ZnSiAs2 (I-42d): search over strain along [001] under uniaxial stress for a target volume per atom

The question was at which strain along [001] under uniaxial stress the volume per atom of ZnSiAs2 (I-42d) came to 21.711 Å³, within 0.020 Å³. This was answered by PET-MAD-S 1.6 calculations in UPET 0.3.1. Runs were possible only at 0, +1.2, +2.4 and +3.6 %.

First run at 0 %: 21.508 Å³. So far the result was too low. It is known that stretching a crystal usually gives it more volume. On that basis +1.2 % was chosen next. It gave 21.605 Å³. From a straight line through the last two points, the target lay at about +2.5 %. At +2.4 %, the nearest available setting, the result was 21.707 Å³. This result was close enough to the target of 21.711 Å³, within the tolerance, and the search was finished.